## On the biaxial strain in the (11-20) plane at which TaNbCN (P3m1) attains a set mean nearest-neighbour distance

The search concerns TaNbCN (P3m1): which biaxial strain in the (11-20) plane gives a mean nearest-neighbour distance of 2.0331 Å, within 0.0020 Å? It is carried out with PBEsol in VASP. Only the settings -2.4, -1.2, 0, +1.2 and +2.4 % can be used for runs.

A first run at 0 % gives 2.0194 Å. So far the result is too low. It is known that stretching a crystal usually moves its atoms apart. The next setting was therefore +2.4 %, which gave 2.0461 Å. A linear estimate from the last two runs puts the target near +1.2 %. The closest setting available is +1.2 %, which gives 2.0320 Å. This result lies within the tolerance, so no further runs are needed. Total: three runs.

All runs described above are listed below in the order in which they were made.

```
strain (%),mean nearest-neighbour distance (Å)
0,2.0194
2.4,2.0461
1.2,2.0320
```